We determine the thickness of a film with (110) faces at which CdO (zinc blende) attains a band gap of 1.50 eV to within 0.02 eV, using HSE06+D3(BJ) in VASP. All structures had been relaxed with r2SCAN prior to these calculations. Calculations are available only at 5.4, 7.2, 9 and 10.8 Å.

At 5.4 Å, the initial calculation yields 1.92 eV. The opening run at the edge of the range produced a value that is too high. With one side excluded, the search continues at 7.2 Å, which yields 1.74 eV.

The step was too small, though correctly directed. The next run, at 9 Å, gives 1.60 eV. The change was in the right direction but too small. Moving further, to 10.8 Å, yields 1.50 eV. The result is close enough to the target of 1.50 eV, so no further runs are needed.